Calculations with PBEsol in Quantum ESPRESSO are used to find the pressure at which the minimum direct gap of KF (rock salt) comes to 6.539 eV, allowing a deviation of 0.100 eV. It should be understood that results can be obtained solely at 0, 5, 10 and 15 GPa.

The search begins at 15 GPa, where the value obtained is 7.634 eV. A value that is too high at the extreme setting used first confines the search to one side. Accordingly, the next run is made at 5 GPa and gives 6.801 eV. A straight line through the last two runs reaches the target at about 1.9 GPa. The nearest available setting is 0 GPa, which gives 6.186 eV. No available setting meets the tolerance. The results for 0 GPa and 5 GPa, which are neighbours, enclose the target of 6.539 eV, and linear interpolation between them places it at about 2.9 GPa. The nearest result is that of 5 GPa, namely 6.801 eV.